This memo reports a search among 9 crystals of space group P-3m1 that contain antimony for one with an elastic constant C12 of 53 GPa, to within 1 GPa. Candidates are calculated one after another with PET-MAD-S 1.6 using UPET.

The table below lists the formation energy of each candidate, taken from earlier calculations.

```
candidate,formation energy (eV/atom)
Ba2NbSbS6,-1.4383
Ba2NbSbSe6,-1.2640
BaCd2Sb2,-0.7052
SrCaCd4Sb4,-0.6205
CaCd2Sb2,-0.5892
SrSn2Sb2,-0.3404
Ag2AuSb,0.1598
CaPb2Sb2,-0.3806
BaCa2Sb2,-1.3008
```

Earlier results for crystals of space group P-3m1 that contain antimony show that those with a higher formation energy mostly have a higher elastic constant C12. This guides the choice of candidates.

Run 1: Ba2NbSbS6, with 24 GPa. Next, BaCd2Sb2, picked for its higher formation energy of -0.7052 eV/atom because the last value was too low. It returns 22 GPa. BaCd2Sb2 goes against the rule of thumb, showing that formation energy does not fully determine the result. Further candidates follow. Next, Ag2AuSb, picked for its higher formation energy of 0.1598 eV/atom because the last value was too low. It returns 81 GPa. A straight line through the last two results puts the target at a formation energy of about -0.2507 eV/atom. Of the remaining candidates, SrSn2Sb2 comes nearest (-0.3404 eV/atom), and it gives 53 GPa. Target of 53 GPa met. This crystal is the one the search was after.